We look for the strain along [11-20] under uniaxial stress at which CdHClO (P6_3mc) has a volume per atom of 15.886 Å³. A deviation of up to 0.006 Å³ is accepted. Each run is a PBE calculation with SIESTA. Only the settings -1.2, 0, +1.2 and +2.4 % are available for runs.

We start at 0 %. The result is 15.927 Å³. So far the result is too high. From physics, stretching a crystal usually gives it more volume. The next setting is chosen on the side this points to. -1.2 % gives 15.890 Å³. This value is close enough to the target of 15.886 Å³. The search took two runs.